At which share of S replaced by Se does the density of GaAg2BS4 (I-4) reach 5.964 g/cm³, within 0.060 g/cm³? PBEsol calculations in the unnamed code answer this. Only 0, 25, 50, 75 and 100 % are available as settings for the runs.

We start at 50 % and obtain 5.455 g/cm³. The result is below the target, and the direction to move is not yet known. A run at 0 % gives 4.827 g/cm³. A straight line through the last two results points to roughly 91 %. We take 100 %, the nearest setting available, and get 5.937 g/cm³. That meets the target 5.964 g/cm³ within the tolerance. Search complete after three runs.